The density of Ti2TeSe2S (P3m1) is calculated at several values of pressure with LDA in SIESTA, until it reaches 5.69 g/cm³ to within 0.03 g/cm³. Calculations are available only at 0, 2, 4 and 8 GPa.

A first run at 0 GPa yields 5.48 g/cm³. At this stage the result is too low. It is known that pressure raises the density, so the search moved to 4 GPa, which gave 5.84 g/cm³. A linear estimate from the last two runs puts the target at roughly 2.3 GPa. The closest setting available is 2 GPa, and it gives 5.68 g/cm³. This lies within the tolerance, so the search ends here.